Among 8 crystals of the NiAs type, we are looking for one whose net spin moment per atom is 0.5 μB, to within 0.1 μB. Each candidate is calculated in turn with PBE in SIESTA 5.4.2.

The table below gives the density of states near the Fermi level for each candidate, taken from earlier calculations.

```
candidate  DOS within 0.2 eV of the Fermi level (states/eV per atom)
FePd                                                             0.8
AlCo                                                             0.9
CoIr                                                             1.4
NiPd                                                             1.8
FeO                                                              0.6
MnSb                                                             0.6
CoCu                                                             1.0
CrTe                                                             1.2
```

When choosing among crystals of the NiAs type, it helps that a higher density of states near the Fermi level has mostly gone with a smaller net spin moment per atom in earlier results for such crystals. We let this guide the search.

1. Our first calculation is for CoIr, with a result of 0.9 μB.
2. That is too high, so next we take a crystal with a higher density of states near the Fermi level: NiPd, whose density of states near the Fermi level is 1.8 states/eV per atom. It gives 0.5 μB.

This is the crystal we were looking for.